**A search of crystals that contain phosphorus by effective electron mass**

The question is which of 11 crystals that contain phosphorus has an effective electron mass of 0.193 mₑ, within 0.010 mₑ. I calculated the effective electron mass for one candidate at a time, with rSCAN in GPAW. I took structures that had already been relaxed with PBEsol. Earlier calculations give the minimum direct gap of each candidate. Here they are:

```
candidate          minimum direct gap (eV)
AlBPN (P3m1)                         1.697
AlGa2AsP2 (P3m1)                     1.967
Al2AsP (P3m1)                        2.523
KPH2SO3 (Cm)                         5.345
GaIn3P4 (P-43m)                      1.290
Al3Ga3AsP5 (P3m1)                    1.819
AlGa2Sb2P (I-4m2)                    0.958
KSnP (P6_3mc)                        1.365
Ga4SbAs2P (Cm)                       0.396
SrCaPI (Pmm2)                        1.466
Al2GaP2N (I-4m2)                     0.799
```

Among crystals that contain phosphorus, a larger minimum direct gap mostly goes with a larger effective electron mass. That is what earlier results show. It guided my choice here.

The search began with SrCaPI. That gives 0.355 mₑ.

That is too high. So the next candidate has a smaller minimum direct gap: Ga4SbAs2P, at 0.396 eV. It gives 0.068 mₑ.

A straight line through the last two points suggests a minimum direct gap of about 0.862 eV. So I took Al2GaP2N, at 0.799 eV, the closest remaining match. That gives 0.165 mₑ.

From the last two runs, a linear estimate gives a minimum direct gap of roughly 0.915 eV. AlGa2Sb2P has 0.958 eV, the nearest of those left. The result is 0.196 mₑ.

That settles it, after four runs in total.